The aim is to find the pressure at which the mean nearest-neighbour distance of InSbSe3 (R3m) reaches 2.7128 Å, within 0.0030 Å. This is determined from PBEsol calculations in VASP. Only the following settings can be computed: 0, 2, 4 and 8 GPa.

At 0 GPa, the first calculation gives 2.7723 Å. The value so far is too high. Since pressure usually brings the atoms closer together, the next setting is 2 GPa, which gives 2.7564 Å.

Fitting a straight line to the last two results puts the target near 7.5 GPa. The run is made at 8 GPa, the nearest available setting, giving 2.7125 Å. This run is within the tolerance. No further settings are tried.